We have 12 crystals that contain scandium. We want one with a formation energy of -1.9496 eV/atom, give or take 0.0500 eV/atom. Each candidate is calculated in turn, using WC in GPAW. The table below lists the volume per atom for each candidate. These values come from earlier calculations.

```
candidate,structure,volume per atom (Å³)
ScGa2InO6,P-6m2,11.47
Sc3C2I,P-3m1,16.51
Sc3C2Cl,P-3m1,14.56
Sc3AgAs2Se2,P-4m2,27.03
Sc3C2F,P-3m1,12.84
ScB2,P6/mmm,9.84
YSc2N3,P-3m1,12.16
YSc2N3,Immm,12.22
Sc3C2Br,P-3m1,15.32
ScAlAs2,P4/mmm,19.37
Sc2GaInN4,P-42m,13.86
ScAsO4,Cmmm,10.63
```

Among crystals that contain scandium, a larger volume per atom mostly goes with a higher formation energy. This guides our choice.

1. Our first calculation is for ScAsO4. It gives -2.1798 eV/atom.
2. To bring the value up, the next candidate has a larger volume per atom: Sc3C2F (12.84 Å³). The result is -1.3768 eV/atom.
3. Fit a straight line to the last two points. The target falls at a volume per atom of roughly 11.26 Å³. We pick ScGa2InO6 (11.47 Å³), the nearest one left. We get -2.2566 eV/atom.
4. A linear estimate from the last two results points to a volume per atom near 11.95 Å³. The closest remaining candidate is YSc2N3 (P-3m1), with 12.16 Å³. Its result is -1.9610 eV/atom.

We have found the crystal we were looking for. The search is over.